The task: find the share of Cl replaced by Br that gives Mg4AsCl5 (P-62m) a Young's modulus of 27.7 GPa, within 0.5 GPa. We calculate with PET-OMAD-S+D3(BJ) in UPET 0.3.1. Only a fixed set of settings is available: 0, 60, 80 and 100 %.

The first run, at 0 %, gives 32.7 GPa.

The first run used a setting at one end of the range and gave a value that is too high. Only settings on one side remain. The next run therefore uses 80 %, which gives 25.4 GPa.

A straight line through the last two runs reaches the target at about 55 %. The nearest available setting is 60 %. It gives 27.4 GPa.

This meets the target of 27.7 GPa. The search ends.